Adjusting the strain along [110] under uniaxial stress to set the mean nearest-neighbour distance of SrHfO3 (P4/mbm)

Using CHGNet 0.3.0+D3(BJ) in the chgnet package, we look for the strain along [110] under uniaxial stress that gives SrHfO3 (P4/mbm) a mean nearest-neighbour distance of 2.1863 Å, within 0.0007 Å. For this question the available settings are -1.5, -0.75, 0, +0.75 and +1.5 %, and the answer must be drawn from among them.

Starting at 0 %, we find 2.1845 Å. It helps here to recall that stretching a crystal usually moves its atoms apart. The value obtained so far is too low, so the next run uses +1.5 %, on the side this indicates, and yields 2.1886 Å. Drawing a straight line through the last two results, we expect the target at about +0.66 %. The closest setting we can use is +0.75 %. It gives 2.1865 Å. With this result inside the tolerance, the search is complete. It took three runs.